From 9 crystals that contain vanadium, a crystal is to be identified whose Fermi velocity is 4.36 ×10⁵ m/s, within 0.08 ×10⁵ m/s. The Fermi velocity is obtained one candidate at a time from PBEsol+SOC calculations in FLEUR. Before these calculations, the structures were relaxed with PBEsol. The mean atomic mass is known for every candidate and is given in the following table.

| candidate | structure | mean atomic mass (u) |
|---|---|---|
| TiVC2 | P4/mmm | 30.7 |
| TaVC2 | P-3m1 | 64.0 |
| VMoC2 | P-3m1 | 42.7 |
| TiVB2 | P4/mmm | 30.1 |
| VWC2 | P-3m1 | 64.7 |
| TiVSi2 | P4/mmm | 38.7 |
| TiVGe2 | P4/mmm | 61.0 |
| VMoN2 | P4/mmm | 43.7 |
| HfVNi2 | P4/mmm | 86.7 |

The choice is guided by earlier results for crystals that contain vanadium: where the mean atomic mass is higher, the Fermi velocity mostly takes a smaller value. The search begins with HfVNi2. Its Fermi velocity is calculated to be 2.46 ×10⁵ m/s. To raise the result, the search moves to a lower mean atomic mass: TiVGe2, with 61.0 u, gives 2.45 ×10⁵ m/s. The result for TiVGe2 moved away from the target, contrary to the rule of thumb. The mean atomic mass is therefore not all that determines the result. The search continues. Since the value is too low, a candidate with a lower mean atomic mass is chosen, namely TiVB2 (30.1 u). The calculation gives 5.87 ×10⁵ m/s. A straight line through the last two results puts the target at a mean atomic mass of about 43.7 u. Of the crystals left, VMoN2 comes nearest, with 43.7 u. It gives 4.39 ×10⁵ m/s. The result matches the target of 4.36 ×10⁵ m/s within the tolerance, so this crystal is the one looked for, found after four runs.